Volume per atom of ScNi5 (P6/mmm) as a function of strain along [0001] under uniaxial stress

At what strain along [0001] under uniaxial stress is the volume per atom of ScNi5 (P6/mmm) equal to 13.14 Å³, within 0.01 Å³? RPBE calculations in VASP give the answer. The search is limited to -2.4, -1.6, -0.8 and 0 %, as runs at other settings are not possible.

At 0 % the result is 13.29 Å³. −0.8 % comes next, because stretching a crystal usually gives it more volume and the value so far is too high. It gives 13.23 Å³. The step helped but not enough. Going further, to −2.4 %, gives 13.13 Å³. This is within the tolerance of the target, so the search ends. By interpolation, 13.14 Å³ itself corresponds to about −2.240 %.